**Selection of a crystal by formation energy among crystals of three elements**

Among 10 crystals of three elements, one with a formation energy of −0.565 eV/atom (tolerance 0.090 eV/atom) is sought. Each candidate is calculated in turn at the RPA@r2SCAN level in VASP. The crystal structures had been relaxed with r2SCAN before these calculations. For all candidates the mean atomic mass is available in advance:

```json
[
  {"candidate": "InCu2N (R-3m)", "mean atomic mass (u)": 63.98},
  {"candidate": "LiCo2Si (Heusler)", "mean atomic mass (u)": 38.22},
  {"candidate": "WSi3O8 (Immm)", "mean atomic mass (u)": 33.01},
  {"candidate": "Al4Te3S (Pm-3m)", "mean atomic mass (u)": 65.35},
  {"candidate": "HfSi3O8 (Immm)", "mean atomic mass (u)": 32.56},
  {"candidate": "HfInAu (half-Heusler)", "mean atomic mass (u)": 163.43},
  {"candidate": "NbGaO4 (I-4m2)", "mean atomic mass (u)": 37.77},
  {"candidate": "ScInN2 (P-4m2)", "mean atomic mass (u)": 46.95},
  {"candidate": "CaTiN2 (P3m1)", "mean atomic mass (u)": 28.99},
  {"candidate": "Ta3NbB4 (Pm-3m)", "mean atomic mass (u)": 84.87}
]
```

For crystals of three elements, earlier results indicate that a higher mean atomic mass mostly goes with a higher formation energy. The next candidate is chosen on this basis.

1. NbGaO4 is calculated first and gives −2.419 eV/atom.
2. Below target. Next is Ta3NbB4, with a higher mean atomic mass (84.87 u). Result: −0.671 eV/atom.
3. The result falls short of the target. The next candidate has a higher mean atomic mass: HfInAu (163.43 u), which gives −0.405 eV/atom.

The search ends without a match. Based on the results so far and the selection rule, the wanted crystal should have a mean atomic mass between 84.87 u and 163.43 u, but none of the remaining candidates falls in that range. The closest result was that of Ta3NbB4, at −0.671 eV/atom.